### Target elastic constant C11 among crystals that contain silver

Among 10 crystals that contain silver, we look for one with an elastic constant C11 of 55 GPa within 3 GPa. The elastic constant C11 is calculated for one candidate at a time with PBE in GPAW.

Previous calculations give the formation energy of all candidates. They are shown in the following table.

```
candidate,structure,formation energy (eV/atom)
NaAgBrCl,R3m,-1.077
InAgSn,half-Heusler,0.100
Li2Ag,P6/mmm,-0.179
KTaAg2S4,I-42m,-0.730
CdAg,CsCl type,-0.065
VAg3,Cu3Au type,0.326
CuAgCl2,P4/mmm,-0.299
ZrZnAgC2,I-4m2,0.453
LiMg2Ag,Heusler,-0.220
KIn2AgSe2,P-3m1,-0.509
```

For crystals that contain silver, earlier results link the formation energy to the elastic constant C11. Those with a higher formation energy mostly have a higher elastic constant C11. The search makes use of this trend.

The search starts with KIn2AgSe2, which gives 50 GPa. This result is too low, so the next candidate should have a higher formation energy. It is CuAgCl2, with a formation energy of −0.299 eV/atom, and gives 56 GPa. The result agrees with the target of 55 GPa within the tolerance. This crystal is the one looked for.